Adjusting share of Hf replaced by Ti to reach a chosen density in HfO2 (P4_2/nmc)

For HfO2 (P4_2/nmc), the density depends on the share of Hf replaced by Ti. Runs with PBE+U in the unnamed code find the share of Hf replaced by Ti that gives 8.62 g/cm³, within 0.30 g/cm³. Only the settings 0, 25, 50, 75 and 100 % can be computed.

At 0 %, the first run gives 10.22 g/cm³.
The first run used a setting at one end of the range. Its value was too high. Only settings on one side remain. The next run uses 50 %. It gives 7.35 g/cm³.
A straight line through the last two runs reaches the target at about 28 %. The nearest available setting is 25 %. It gives 8.79 g/cm³.
The result is close enough to the target. No further run is needed.

All runs described above are given below, in order.

| share replaced (%) | density (g/cm³) |
|---|---|
| 0 | 10.22 |
| 50 | 7.35 |
| 25 | 8.79 |